Calculations with PBE+D3(BJ) in GPAW 26.7.0 are used to determine the biaxial strain in the (001) plane at which PtBi2 (I4/mmm) reaches a Fermi velocity of 7.644 ×10⁵ m/s, allowing a deviation of 0.040 ×10⁵ m/s. Calculations are available only at -1, 0, +1 and +2 %, so the answer can be given only in terms of these settings.

At 0 %, the initial run produces 7.933 ×10⁵ m/s.

With the value too high and only one point available, it is unclear which way the setting should move, so a further run is made at +1 %, where the result is 7.663 ×10⁵ m/s. This lies within the tolerance of the target, and the search therefore ends here.